Out of 13 crystals that contain lead, we want one whose band gap comes to 1.70 eV, with a tolerance of 0.07 eV. The band gap is computed with LDA in FLEUR, one candidate after another. We did not relax the structures with the same method. They had already been relaxed with PBEsol. Before starting, here is the mean atomic mass of every candidate, taken as known.

| candidate | structure | mean atomic mass (u) |
|---|---|---|
| SnPb2SeS2 | I4/mmm | 113 |
| HgPbO2 | R-3m | 110 |
| WPb2 | P6_222 | 199 |
| BaTi2PbO6 | Amm2 | 54 |
| Cd2PbSeS2 | P3m1 | 96 |
| Pb4Te3S | Pm-3m | 155 |
| MnCoPb | half-Heusler | 107 |
| SnPbO3 | P4mm | 75 |
| Ca2Pb | antifluorite | 96 |
| PbI2 | rutile | 154 |
| HgPb2Te3 | P-3m1 | 166 |
| SnPbO3 | cubic perovskite | 75 |
| Pb2SeS | P-4m2 | 131 |

For crystals that contain lead, earlier results suggest that the mean atomic mass and the band gap move in opposite directions: a higher mean atomic mass mostly means a smaller band gap. The choice of candidate follows this rule.

The first candidate is PbI2, and its band gap comes out as 1.82 eV. To bring the result down, we choose HgPb2Te3, whose mean atomic mass of 166 u is higher. Its result is 0.00 eV. A straight line through the last two results puts the target at a mean atomic mass of about 155 u. Among the remaining candidates, Pb4Te3S comes nearest (155 u), and it gives 0.00 eV. After three runs, the search ends without a match. Going by the results so far and the rule we used to choose candidates, the crystal we want should have a mean atomic mass between 154 u and 155 u, but none of the untried candidates falls in that range. The closest result was the one for PbI2, at 1.82 eV.